### A screen of sheets that contain tin by energy above the bulk

The question addressed here is which of 10 sheets that contain tin reaches an energy above the bulk of 0.50 J/m², allowing a deviation of 0.01 J/m². Candidates were calculated singly with LDA in CP2K 2026.2.

The table below gives, for each candidate, the mean nearest-neighbour distance obtained in earlier calculations.

| candidate | form | mean nearest-neighbour distance (Å) |
|---|---|---|
| SnO | 3 layers | 2.208 |
| TiSn4S10 | single layer | 2.500 |
| TiSnS4 | 2 layers | 2.430 |
| SnSe2 | 4 layers | 2.697 |
| ZnSnTeSe | 2 layers | 2.650 |
| SnSeS | 5 layers | 2.614 |
| ZnSn3O4 | 2 layers | 2.085 |
| GeSn3Se8 | 2 layers | 2.620 |
| TiSn2Se2S4 | single layer | 2.485 |
| CaSnI2F2 | single layer | 2.660 |

In earlier results for sheets that contain tin, crystals with a larger mean nearest-neighbour distance have mostly shown a lower energy above the bulk. This observation is used to choose among the candidates.

The search begins with TiSn4S10, which gives 0.25 J/m². As the result falls short of the target, the search moves to a smaller mean nearest-neighbour distance. The next candidate, SnO (2.208 Å), yields 0.50 J/m². Since the value is within the tolerance, this crystal is identified as the one sought, and no further candidates need to be examined.